# Setting the surface energy of HfSiC2 (P3m1) by adjusting the thickness of a film with (11-20) faces

For HfSiC2 (P3m1), I determine with LDA calculations in VASP 6.6.1 the thickness of a film with (11-20) faces at which the surface energy comes to 1.689 J/m² within 0.020 J/m². I could only run calculations at 5, 6.7, 8.3 and 10 Å, so the answer is restricted to these settings.

My first run, at 6.7 Å, gives 1.764 J/m². The value so far exceeds the target. To find the right direction, I make a second run at 5 Å and find 2.015 J/m². The previous step led away from the target. A run on the other side, at 8.3 Å, yields 1.696 J/m². The result agrees with 1.689 J/m² within the tolerance, which concluded the search. In total I made three runs.